The target is a density of 8.40 g/cm³ for AuGe4 (Ccce), within 0.01 g/cm³. The corresponding biaxial strain in the (010) plane is located by a sequence of HSE06 calculations in the unnamed code. Calculations can be carried out only at -1.2, 0, +1.2 and +2.4 %.

Starting at 0 %, the calculation returns 8.55 g/cm³.

The current value is too high. It is known that stretching a crystal usually lowers its density. The search therefore moves to +2.4 %, which yields 8.40 g/cm³. This value meets the target of 8.40 g/cm³ within the tolerance, and no further run is needed.